Which of 8 crystals that contain molybdenum has a minimum direct gap of 1.363 eV, within 0.020 eV? To find out, the minimum direct gap is calculated for one candidate at a time with rSCAN in VASP 6.6.1. It should be kept in mind that the geometries come from a prior relaxation with rev-vdW-DF2.

For each candidate, the mean atomic mass is known in advance, as shown in the following table.

| candidate | mean atomic mass (u) |
|---|---|
| WMo3Te8 (P-6m2) | 124.37 |
| WMoTe3Se (P3m1) | 123.59 |
| MoTeSe (P-3m1) | 100.84 |
| WMoSe4 (P-6m2) | 99.28 |
| MoS2 (P6_3/mmc) | 53.36 |
| Mo2Te3Se (P3m1) | 108.95 |
| MoTeSe (P6_3mc) | 100.84 |
| Mo2TeSe2S (P3m1) | 84.92 |

Earlier results for crystals that contain molybdenum show that those with a higher mean atomic mass mostly have a smaller minimum direct gap. This trend guides the choice of which candidate to try next. Taking MoTeSe (P-3m1) first, we obtain 1.307 eV. Because the last value is too low, the next candidate should have a lower mean atomic mass. WMoSe4, at 99.28 u, is chosen and yields 1.365 eV. With that, the search is over, since this crystal matches the target within the tolerance after two runs.